We look for the biaxial strain in the (0001) plane that brings the mean nearest-neighbour distance of Li2TaNbO6 (R3) to 1.949 Å (tolerance 0.002 Å), calculating with PBE in VASP. Settings available for runs: -2, -1, 0, +1 and +2 %. Intermediate values are not covered.

At 0 %, the calculation gives 1.940 Å. The current result is too low, and stretching a crystal usually moves its atoms apart. The search therefore moves to +2 % and obtains 1.958 Å. A straight line through the two latest runs hits the target near +1.0 %, so the next run is at +1 %. It gives 1.949 Å. This meets the target of 1.949 Å within tolerance, and the search ends after three runs in total.